This search goes through 11 crystals that contain magnesium to find one with a density of 4.867 g/cm³, within 0.200 g/cm³. Candidates are calculated one by one with PBEsol, using VASP.

The table below lists the mean atomic mass of each candidate, which is already known.

| candidate | mean atomic mass (u) |
|---|---|
| MgPb4SeS4 (Cm) | 106.0 |
| MgZnSe2 (R-3m) | 61.9 |
| Mg3Cu8Pd (P-4m2) | 57.3 |
| GdMgFe4 (F-43m) | 67.5 |
| MgSnO2 (R3m) | 43.8 |
| Ca2MgSb2H4O10 (P-1) | 26.9 |
| Mg2Co3Pt3C2 (P-4m2) | 83.5 |
| Mg3Zn3CdHg5S12 (P31m) | 73.7 |
| Mg2Zn2CdSe5 (I-4m2) | 68.7 |
| Mg8Si3Sn (Pm-3m) | 33.1 |
| MgNiAsCl (P-6m2) | 48.3 |

Earlier results for crystals that contain magnesium show that those with a higher mean atomic mass mostly have a higher density. This rule guides the choice of the next candidate.

1. We start with Mg3Cu8Pd, which gives 7.060 g/cm³.
2. The result is above the target. The next choice is a crystal with a lower mean atomic mass: Mg8Si3Sn, at 33.1 u. It gives 2.484 g/cm³.
3. Linear estimate from the last two results: mean atomic mass about 45.7 u. The nearest remaining candidate, MgSnO2 at 43.8 u, gives 4.886 g/cm³.

The result lies within the tolerance around the target, which makes this crystal the answer to the search.